## How the share of Ta replaced by Hf controls the distance to the site's neighbours of Ta2AsP (Imm2)

The question here is at which share of Ta replaced by Hf the distance to the site's neighbours of Ta2AsP (Imm2) reaches 2.605 Å, within 0.007 Å, and we answer it with PET-OMat-S calculations in UPET. We're limited here, because the only settings available for a run are 0, 5.56, 10 and 25 %.

First we try 0 %. That gives 2.587 Å. An extreme setting was tried first, and its value is too low. The search therefore moves to the remaining side, starting with 10 %, which yields 2.624 Å.

Following a straight line through the last two results lands us near 4.9 %. Running at the closest setting, 5.56 %, we get 2.620 Å. So 0 % and 5.56 % sit next to each other in the list of settings, and the target, 2.605 Å, falls between their results, yet neither is close enough. The best we can do is 5.56 %, which gives 2.620 Å. Drawing a straight line between the two results, the target would be reached at about 3.0 %.